At which biaxial strain in the (11-20) plane does the density of ScZnInO4 (R3m) come to 5.26 g/cm³, within 0.01 g/cm³? This is determined here by calculations with PET-OMat-S, carried out in UPET. Only the settings -1.6, -0.8, 0, +0.8 and +1.6 % were available for the runs.

A first calculation at 0 % returns 5.24 g/cm³. At this point the result is too low. It is known that stretching a crystal usually lowers its density. This points the search toward -0.8 %, where the value is 5.29 g/cm³. Both neighbouring settings, -0.8 % and 0 %, miss the tolerance, although the target of 5.26 g/cm³ lies between their results. The search therefore reports 0 % as the closest, with 5.24 g/cm³. Interpolating linearly between the two results gives an estimate of about -0.32 %.